## Finding the right ionisation energy among films with (100) faces

Here the search runs over 8 films with (100) faces: the aim is an ionisation energy of 4.69 eV, within 0.10 eV, and each candidate is calculated on its own with optB88-vdW in CP2K. The band gap of every candidate is known from earlier calculations and is listed here.

```
candidate,crystal structure,film,band gap (eV)
HfNF(100),Pmn2_1,8.3 Å,2.03
TiO2(100),I4_1/amd,3.8 Å,2.59
ZrO2(100),P4_2/nmc,3.6 Å,3.50
SrS3(100),Aea2,16.9 Å,0.93
NaBF4(100),Cmcm,6.8 Å,7.92
Sc2GeTe2Se2(100),Imm2,8.5 Å,0.61
HfSnO4(100),Cmmm,13.5 Å,1.27
RbAuI3(100),C2/m,11.7 Å,0.53
```

For films with (100) faces, past results indicate that the band gap and the ionisation energy tend to rise together. A larger band gap therefore points to a higher ionisation energy, which informs the next choice.

Beginning with ZrO2(100), we obtain an ionisation energy of 6.61 eV. Too high, so we turn to a smaller band gap, choosing SrS3(100) (0.93 eV), which gives 4.73 eV. With that result, the search has found its crystal, after two runs.